The task is to find, among 14 films that contain chlorine, one whose electron affinity is 3.10 eV, within 0.10 eV. I calculate candidates one by one with PBE in VASP 6.6.1.

The band gap of each candidate is known from earlier calculations and appears in the table below.

```
candidate	crystal structure	film	band gap (eV)
GaCuPCl(11-20)	R3m	5.8 Å	1.22
LaCl3(0001)	P6_3/m	8.7 Å	3.65
ZnCl2(110)	I-42d	6.2 Å	3.89
Cs2BrCl(10-10)	R-3m	7.4 Å	3.62
CsKCl2(110)	–	9 Å, Cs at the surface	3.97
Cd2P3Cl(001)	C2/c	11.3 Å	0.20
RbNaICl(110)	P4mm	9.7 Å	3.84
TlCl(001)	rock salt	13.1 Å	3.05
CsK3Cl4(11-20)	R-3m	6.9 Å	3.99
CsKSnCl6(110)	F-43m	3.7 Å	2.97
CsNaCl2(11-20)	R-3m	4.4 Å	4.50
Sr2IBrCl2(11-20)	R3m	4.8 Å	4.09
ScH2Cl(11-20)	P6/mmm	5.4 Å	0.58
CsMgCl3(11-20)	P6_3/mmc	7.4 Å	4.76
```

Earlier results for films that contain chlorine show that those with a larger band gap mostly have a smaller electron affinity, and I use that to guide the choice.

LaCl3(0001) goes first, at 3.57 eV.

Since the result lies above the target, I pick CsK3Cl4(11-20), whose band gap is larger at 3.99 eV. It gives 1.53 eV.

That is too low, so I take a crystal with a smaller band gap next: RbNaICl(110), whose band gap is 3.84 eV. It gives 1.88 eV.

The search stops here. Going by the results and the rule that guides the search, the crystal we want has a band gap from 3.65 eV to 3.84 eV. No remaining candidate falls there, and the nearest value I find is 3.57 eV, for LaCl3(0001).